The volume per atom of TlI (rock salt) as a function of biaxial strain in the (001) plane: search for the target value

The biaxial strain in the (001) plane at which the volume per atom of TlI (rock salt) reaches 44.84 Å³ within 0.06 Å³ is sought. It is determined by PBE calculations with the unnamed code. Runs are restricted to -0.5, 0, +0.5 and +1 %, and no other settings can be used.

The calculation at 0 % yields 45.23 Å³.
It is known that stretching a crystal usually gives it more volume. With the current value too high, -0.5 % was therefore chosen next, and 44.84 Å³ was obtained.
With this, 44.84 Å³ is matched within the tolerance after two runs, and the search is closed.